Finding the thickness of a film with (110) faces that gives AlN (zinc blende) a set band gap

This section looks at the band gap of AlN (zinc blende). We look for the thickness of a film with (110) faces where it equals 2.774 eV, within 0.010 eV. All runs use PBEsol in the unnamed code. Only the following settings are possible for the runs: 6.2, 9.3, 12.4 and 15.5 Å.

We begin with a run at 6.2 Å. It gives 2.500 eV.

The search started at one end of the range, and the result was too low. That leaves only the settings on one side. I chose 9.3 Å for the next run. The result was 2.626 eV.

The last step went the right way, but not far enough. So we go further, to 12.4 Å. This gives 2.717 eV.

The last step helped, but it was too small. The next run is at 15.5 Å, further on. It gives 2.771 eV.

This result is within the tolerance. The search took four runs in total.